Which of the 13 crystals that contain zirconium has a maximum zone-centre phonon frequency without LO shift of 630.2 cm⁻¹? A result within 10.0 cm⁻¹ is accepted, and the maximum zone-centre phonon frequency without LO shift is obtained for each candidate separately from SevenNet-0 calculations in SevenNet. The mean nearest-neighbour distance of each candidate is known from earlier calculations and is listed in the table below.

```
candidate           mean nearest-neighbour distance (Å)
Zr4Hf2CN5 (P3m1)                                  2.288
ZrHfGe2O8 (C2/m)                                  1.942
Zr2TaNbN4 (Pmm2)                                  2.237
SrZrAl2O6 (P4/mmm)                                2.000
Zr3GeO8 (Pmmm)                                    2.046
Sr2ZrNbO6 (I4/m)                                  2.179
Zr3CrMo2N6 (P3m1)                                 2.194
Zr3HfS8 (P-4m2)                                   2.587
Zr3HfO8 (R-3m)                                    2.212
ZrRu2Pb3O9 (Cmmm)                                 2.113
ZrTiNbN3 (Imm2)                                   2.196
MgZr4ZnO10 (Amm2)                                 2.052
ZrTiSn2O6 (P4/mmm)                                2.158
```

The selection is guided by earlier results for crystals that contain zirconium, in which a larger mean nearest-neighbour distance mostly accompanies a lower maximum zone-centre phonon frequency without LO shift.

The first candidate is ZrRu2Pb3O9, and its maximum zone-centre phonon frequency without LO shift is found to be 725.3 cm⁻¹. A value above the target calls for a crystal with a larger mean nearest-neighbour distance. The choice falls on Zr2TaNbN4 (2.237 Å), which yields 596.9 cm⁻¹. A straight line through the last two results puts the target at a mean nearest-neighbour distance of about 2.205 Å. Of the remaining candidates, Zr3HfO8 comes nearest (2.212 Å), and it gives 600.3 cm⁻¹. As the result is too low, Sr2ZrNbO6 is taken next, its mean nearest-neighbour distance of 2.179 Å being smaller. The calculation gives 681.9 cm⁻¹. Since the result exceeds the target, the next candidate should have a larger mean nearest-neighbour distance. ZrTiNbN3 is chosen (2.196 Å), and 461.6 cm⁻¹ is obtained. A value below the target calls for a crystal with a smaller mean nearest-neighbour distance. The choice falls on Zr3CrMo2N6 (2.194 Å), which yields 632.7 cm⁻¹. This result is within the tolerance of the target, so the search among the crystals is complete.